Selecting a crystal from crystals that contain lithium by its minimum direct gap

To find which of 10 crystals that contain lithium reaches a minimum direct gap of 5.230 eV within 0.300 eV, the candidates are calculated in turn with HSE06@PBE in GPAW. The calculations start from structures that were relaxed earlier with LDA. Each candidate's mean atomic mass is already known. The table below lists these values.

| candidate | structure | mean atomic mass (u) |
|---|---|---|
| LiAlH2CO5 | Imma | 12.8 |
| Li7TaSe6 | R3 | 50.2 |
| Na3LiS4 | P-3m1 | 25.5 |
| LiZnSb | P6_3mc | 64.7 |
| Li7TaO6 | R3 | 23.3 |
| Li7TaS6 | R3 | 30.1 |
| LiAlO2 | R-3m | 16.5 |
| Li2Bi2Se3S | Imm2 | 87.6 |
| Li2NbBiO6 | R-3 | 41.2 |
| Li2HfO3 | C2/m | 40.1 |

For crystals that contain lithium, earlier results indicate that the minimum direct gap is mostly smaller where the mean atomic mass is higher. The search uses this to decide which candidate to try.

The first calculation is for Li7TaO6. Its minimum direct gap comes out as 6.763 eV. The result is above the target. The search therefore moves to a crystal with a higher mean atomic mass, Li7TaS6 (30.1 u), which gives 2.388 eV. The last two results, joined by a straight line, meet the target at a mean atomic mass of about 25.7 u. Of the remaining crystals, Na3LiS4 (25.5 u) is closest. It gives 2.426 eV. With the results at hand and the rule that steered the search, a suitable crystal would have a mean atomic mass somewhere between 23.3 u and 25.5 u. Among the candidates not yet tried, none lies in that range, and the search is closed after three runs. For reference, the closest value found was 6.763 eV, obtained for Li7TaO6.